# Finding the strain along [11-20] under uniaxial stress that gives InNO4 (P3_221) a chosen minimum direct gap

The aim is to find the strain along [11-20] under uniaxial stress at which InNO4 (P3_221) has a minimum direct gap of 2.01 eV, within 0.01 eV. Each run is a PBE calculation in Quantum ESPRESSO 7.5. Only -3, -2, -1 and 0 % are possible as settings for the runs.

A first run at 0 % gives 1.92 eV. An end setting was tried first, and the value it gave lies below the target. The remaining candidates are therefore all on one side. -2 % is next and yields 1.97 eV. A straight line through the last two runs reaches the target at about -3.6 %. The nearest available setting is -3 %, which gives 2.01 eV. That lies within the tolerance around the target of 2.01 eV. The search stops here.